Which share of Mo replaced by Nb gives MoN (NiAs type) a density of states near the Fermi level of 0.348 states/eV per atom, within 0.002 states/eV per atom? This is found by calculation, with HSE12 in the unnamed code. The structures had been relaxed beforehand with r2SCAN. The available settings are 0, 33.3, 50, 83.3 and 100 %, and no others.

At 33.3 %, the first calculation gives 0.354 states/eV per atom.
Too high. The direction is not yet known, so a second run is made at 0 %. It gives 0.357 states/eV per atom.
A straight line through the last two runs reaches the target at about 100 %. The nearest available setting, 100 %, gives 0.202 states/eV per atom.
With the target between the results at 33.3 % and 100 %, the run at 83.3 % comes next and gives 0.269 states/eV per atom.
Drawing a straight line through the last two results puts the target near 64 %. At 50 %, the nearest available, the value is 0.348 states/eV per atom.
This lies close enough to the target of 0.348 states/eV per atom, and the search stops after five runs.